This page records a search for the pressure that gives GaInSeS (P-6m2) a band gap of 0.72 eV, within 0.01 eV. All runs were made with PBE+D3(BJ) in CP2K. Runs can be performed at the following settings only: 0, 2, 4 and 6 GPa.

The first run is made at 0 GPa, and 0.56 eV is obtained. Too low a value was returned by the first run, made at an extreme setting. This left settings on a single side, of which 4 GPa was taken next. It gave 0.72 eV. This result is accepted, as it falls within the tolerance of the target. The search required two runs.